We want to find the strain along [001] under uniaxial stress at which AlAs (zinc blende) has an electronic permittivity of 9.515, within 0.002. The runs are done with PBE, using VASP 6.6.1. The calculations are limited to a fixed set of settings, namely -2.4, -1.2, 0, +1.2 and +2.4 %, and no values in between are available.

A first run at 0 % yields 9.538. The value is above the target. With a single point the direction is not yet known, so a second run follows at -2.4 %. It gives 9.510. With the target between the values at -2.4 % and 0 %, we choose -1.2 %, which sits between them, and get 9.516. This result is within the tolerance, so the search is finished. For exactly 9.515, interpolation between the runs gives a setting of about -1.40 %.